Here the question is which of 11 crystals that contain molybdenum reaches a Fermi velocity of 3.971 ×10⁵ m/s, give or take 0.200 ×10⁵ m/s. The Fermi velocity is computed for one candidate at a time, with optB88-vdW in VASP. For each candidate, the volume per atom is available from earlier calculations:

| candidate | structure | volume per atom (Å³) |
|---|---|---|
| VAlMo | I4mm | 14.867 |
| CrAlMo | I4mm | 14.138 |
| WMo | CsCl type | 15.988 |
| TiMo | CsCl type | 15.691 |
| W2Mo | I4/mmm | 15.958 |
| InMo3 | P4/mmm | 17.241 |
| NiMo | Pmma | 13.133 |
| TaMo | Cmmm | 16.860 |
| NbMo3 | Cmmm | 16.299 |
| TaW2Mo | Pmmm | 16.470 |
| RuMo | Pmma | 14.823 |

Earlier results for crystals that contain molybdenum show that those with a larger volume per atom mostly have a higher Fermi velocity, and we use this to guide the choice. RuMo is the first candidate. Its result is 3.530 ×10⁵ m/s. The result is too low. Going to a larger volume per atom leads us to VAlMo (volume per atom 14.867 Å³), with a result of 2.730 ×10⁵ m/s. This goes against the rule: VAlMo is further from the target, not closer. The volume per atom evidently does not decide everything, and the search goes on. Because the last result is too low, the next choice is TiMo, a crystal with a larger volume per atom (15.691 Å³). It gives 4.081 ×10⁵ m/s. This crystal meets the target within the tolerance, and no further candidates need to be checked.